**Setting the lattice parameter a of Sb4Te3Se3 (P2/m) by varying the share of Te replaced by S**

The aim is the share of Te replaced by S at which Sb4Te3Se3 (P2/m) has a lattice parameter a of 6.8903 Å, to within 0.0200 Å. Calculations use LDA in CP2K 2026.2. The choice is limited to 0, 33.3, 66.7 and 100 %, since calculations are possible at these settings and at no others.

The search begins at 33.3 %, with a result of 7.0520 Å. Since the result is too high and a single run says nothing about direction, 0 % is tried next. The result is 7.1762 Å.

A straight line through the last two runs reaches the target at about 77 %. The nearest available setting, 66.7 %, gives 6.9389 Å. That moved toward the target without reaching it, so the search goes on to 100 %, which gives 6.8186 Å. No available setting meets the tolerance. The target of 6.8903 Å falls between the results of the adjacent settings 66.7 % and 100 %, with 66.7 % the closer at 6.9389 Å. By linear interpolation the target would be reached at about 80 %.

All runs are collected in the following table in the order they were carried out.

```
share replaced (%)   a (Å)
33.3                7.0520
0                   7.1762
66.7                6.9389
100                 6.8186
```